## Search over biaxial strain in the (001) plane for a target density of Ni2SiGe (Pmm2)

Calculations with PBEsol in GPAW 26.7.0 were used to find at which biaxial strain in the (001) plane the density of Ni2SiGe (Pmm2) came to 7.58 g/cm³, within 0.01 g/cm³. Runs were possible only at -1, 0, +1 and +2 %.

A first run was made at 0 %, giving 7.48 g/cm³. The last value was too low. The next setting, −1 %, was taken from the side indicated by the fact that stretching a crystal usually lowers its density, and the run gave 7.58 g/cm³. That value was close enough to 7.58 g/cm³, and the search stopped there, having taken two runs.